Elastic constant C12 screening of crystals that contain cadmium

The task is to find which of 8 crystals that contain cadmium has an elastic constant C12 of 41.6 GPa, within 1.0 GPa. We calculate the elastic constant C12 one candidate at a time with PBE+D3(BJ) in the unnamed code. For each candidate, the formation energy is known from earlier calculations and appears in the following table.

```
candidate    structure  formation energy (eV/atom)
Cd2BiCl            R3m                     −0.1911
Cd2PCl             R3m                     −0.3526
Zn3CdBr2Cl6       P3m1                     −1.1395
CdPbI4            R-3m                     −0.8944
CdSe         rock salt                     −0.5007
MgCdPI            P3m1                     −0.4864
CdPbI4            P3m1                     −0.8943
Cd2BrCl3          P3m1                     −1.1722
```

The choice draws on earlier results for crystals that contain cadmium: where the formation energy is higher, the elastic constant C12 is mostly higher as well.

1. First, CdPbI4 (R-3m) yields 13.5 GPa.
2. The value undershoots, so we select Cd2BiCl, whose formation energy of −0.1911 eV/atom is higher. This gives 47.2 GPa.
3. The linear estimate from the last two results points to a formation energy near −0.3080 eV/atom. We take Cd2PCl (−0.3526 eV/atom), the nearest of those left, and get 47.4 GPa.
4. The result for Cd2PCl moves away from the target, against the rule of thumb, so formation energy is not the only factor. The search continues. To bring the value down, we pick a crystal with a lower formation energy, CdSe at −0.5007 eV/atom. It gives 41.1 GPa.

That result matches the target within the tolerance, and this crystal is the one the search looks for.